## Dependence of the band gap of ZnS (P6_3mc) on biaxial strain in the (10-10) plane, with a search for a set value

Calculations with r2SCAN in the unnamed plane-wave code serve to establish the biaxial strain in the (10-10) plane at which ZnS (P6_3mc) attains a band gap of 2.46 eV, within 0.02 eV. Before these calculations, all structures were relaxed with PBE. The available runs are restricted to the settings 0, +1, +2 and +3 %.

The first run, at 0 %, gives 2.58 eV. Because the initial run was made at the extreme setting and its value was too high, the search could continue in one direction only. At +1 % the value is 2.46 eV. With this result the target of 2.46 eV is met within the tolerance, and the search ends.